The goal is an elastic constant C12 of 137.8 GPa, within 4.0 GPa, among 8 crystals of space group P-3m1. Each candidate is calculated in turn, using MACE-MPA-0 in MACE.

Earlier calculations give the mean nearest-neighbour distance of each candidate, listed below.

| candidate | mean nearest-neighbour distance (Å) |
|---|---|
| Mg2Cd4Se3S3 | 2.7521 |
| HfTi2C3 | 2.2129 |
| Zr2NbO6 | 2.1971 |
| AlGa3Cu4O8 | 1.9037 |
| Pb6Te5Se | 3.2445 |
| MgZn2P2 | 2.5075 |
| Sc2GaN3 | 2.2029 |
| Al6Ni3Ag | 2.4852 |

The choice is guided by earlier results for crystals of space group P-3m1: where the mean nearest-neighbour distance is larger, the elastic constant C12 is mostly lower.

For MgZn2P2, the first candidate, the result is 65.8 GPa.

With the result too low, we turn to Zr2NbO6, which has a smaller mean nearest-neighbour distance (2.1971 Å). Result: 161.5 GPa.

A straight line through the last two results puts the target at a mean nearest-neighbour distance of about 2.2740 Å. Of the candidates left, HfTi2C3 comes nearest with 2.2129 Å, and it gives 117.2 GPa.

Too low. Moving to a smaller mean nearest-neighbour distance, we try Sc2GaN3 (2.2029 Å) and get 130.1 GPa.

The search ends without a match. Going by the results so far and the rule that guided the search, the wanted crystal should have a mean nearest-neighbour distance between 2.1971 Å and 2.2029 Å, but none of the untried candidates falls in that range. The closest result came from Sc2GaN3, at 130.1 GPa.